Question: at what strain along [110] under uniaxial stress does the uniaxial stress of CdHgS2 (P-4m2) reach 0.3 GPa, within 0.1 GPa? I answered this with PBEsol calculations in VASP 6.6.1. The setting can only take the values -2, -1, +1 and +2 %.

I began at +2 % and got 0.6 GPa. Current result: too high. More stretching needs more tensile stress, so the correction points one way, and +1 % is the next run. It gives 0.3 GPa. This meets the target within the tolerance. Total: two runs.